## The electron affinity of sheets that contain antimony and a search for a target value

There are 8 sheets that contain antimony to choose from. The aim is an electron affinity of 3.9 eV, within 0.1 eV. Candidates are calculated one after the other with LDA in GPAW 26.7.0. The structures used here were not relaxed with the same method. Their relaxation had been done with r2SCAN+D3(BJ). The following table lists the band gap of the candidates. Each value is taken from earlier calculations.

| candidate | form | band gap (eV) |
|---|---|---|
| Sb4Te5Se | single layer | 0.579 |
| BiSbS2I2 | 2 layers | 1.495 |
| BiSb5Te9 | 2 layers | 0.468 |
| BiSbTe2Se | single layer | 0.722 |
| SbI3 | single layer | 2.151 |
| YSbI6 | 2 layers | 2.598 |
| BiSbTe3 | single layer | 0.735 |
| Bi2Sb4Te9 | 2 layers | 0.487 |

Among sheets that contain antimony, a larger band gap mostly goes with a smaller electron affinity. Earlier results show this. We use it to choose the next candidate.

First, BiSb5Te9 is calculated. Its electron affinity is 4.4 eV. Since the result is too high, the next candidate has a larger band gap. It is BiSbS2I2, whose band gap is 1.495 eV. The calculation gives 4.2 eV. This result is too high. A crystal with a larger band gap is tried next. That is SbI3, with a band gap of 2.151 eV. It gives 3.9 eV. The result lies within the tolerance. So this is the crystal sought.